**Reaching a set band gap in W2Se3S (single layer) by changing the strain along the line at right angles to a shortest lattice vector under uniaxial stress**

The question is at which strain along the line at right angles to a shortest lattice vector under uniaxial stress the band gap of W2Se3S (single layer) reaches 2.02 eV, within 0.01 eV. We answer it with GLLB-SC calculations in GPAW. The atoms sit where a prior r2SCAN relaxation put them. The available runs are at -0.8, 0, +0.8 and +1.6 % only.

The first calculation is at 0 %, and it gives 2.13 eV.

Too high, and with a single point the direction is unclear. A second run at −0.8 % gives 2.18 eV.

A linear estimate through the last two runs points to about +1.76 %. We run the nearest setting, +1.6 %, and obtain 2.02 eV.

This is close enough to 2.02 eV, within the tolerance. The search ends after three runs.